**Search over share of In replaced by Al for a chosen volume per atom of In4SbAsP2 (Pmm2)**

Question: at which share of In replaced by Al does the volume per atom of In4SbAsP2 (Pmm2) reach 26.720 Å³, within 0.300 Å³? Answered with PET-MAD-S 1.6+D3(BJ) calculations in UPET. The available settings are 0, 25, 50, 75 and 100 %, and no runs can be made at other values.

First run at 75 %: 24.113 Å³.

The value is below the target, and the direction is not yet known. Second run at 50 % gives 25.302 Å³.

The last two points put the target near 20 % on a straight line. Run at 25 %, the nearest available, gives 26.526 Å³.

This is within the tolerance, so the search ends.